For Al2SbAs (P-4m2), find the strain along [110] under uniaxial stress at which the volume per atom comes to 26.725 Å³ within 0.020 Å³. Each run is a calculation with PBE in CP2K. The setting must be one of -2, -1, 0, +1 and +2 %, as no other runs are possible.

A first calculation at 0 % yields 26.886 Å³. So far the result is too high, and stretching a crystal usually gives it more volume. This points to -1 % as the next setting. It gives 26.785 Å³. The straight line through the last two points meets the target near -1.6 %. Next, then, is -2 %, with 26.687 Å³. As the target of 26.725 Å³ sits between the results of the neighbouring settings -2 % and -1 % and neither is within the tolerance, no setting fits. -2 % is the closer of the two, at 26.687 Å³. Drawing a straight line between the two results, the target would be met at about -1.6 %.